**BaZrO3 (cubic perovskite): volume per atom against strain along [111] under uniaxial stress**

The task is to determine the strain along [111] under uniaxial stress that brings the volume per atom of BaZrO3 (cubic perovskite) to 14.90 Å³, allowing a deviation of 0.01 Å³. Each run is a rigid-ion Morse calculation in LAMMPS 22 Jul 2025. Consider only 0, +0.8, +1.6 and +2.4 %, since runs at any other setting are not possible here.

The first run, at 0 %, gives 14.78 Å³.

With the value too low, the next setting is chosen on the side indicated by the fact that stretching a crystal usually gives it more volume. This is +0.8 %, and the result is 14.82 Å³.

A straight line through the last two runs reaches the target at about +2.40 %. The nearest available setting is +2.4 %, which gives 14.92 Å³.

Since the target falls between the values at +0.8 % and +2.4 %, we try +1.6 %, which lies in between, and obtain 14.87 Å³.

No available setting meets the tolerance. The target 14.90 Å³ falls between the results for +1.6 % and +2.4 %, which are adjacent settings. The closest result is 14.92 Å³, at +2.4 %. A straight line between the two results gives about +2.08 % for the target.